We search for the strain along [1-100] under uniaxial stress that brings the band gap of Bi2Te2Se (R-3m) to 0.665 eV within 0.006 eV, using HSE06+D3 in VASP 6.6.1. Runs are available at -1.5, -0.75, 0, +0.75 and +1.5 % and at no other setting.

The first run, at 0 %, gives 0.645 eV.

The first value falls below the target, and a single run leaves the direction open. A run at +0.75 % gives 0.608 eV.

Drawing a straight line through the last two results places the target near −0.41 %. We take −0.75 %, the nearest setting we can use, and obtain 0.664 eV.

This is within the tolerance, so the search ends.